The target is a band gap of 0.460 eV for Ga7As6P (R3m), within 0.006 eV. The setting to vary is the biaxial strain in the (0001) plane. Each run uses PBE in VASP 6.6.1. Only the following settings can be computed: -3.6, -2.4, -1.2 and 0 %.

First run: at -2.4 %, the value is 0.440 eV. The value is too low. With one run, the direction is unclear. We add a run at 0 %, with result 0.293 eV. The direction was wrong. The next setting is -3.6 %, on the opposite side. It yields 0.456 eV. This matches the target of 0.460 eV within the tolerance. The search ends after three runs.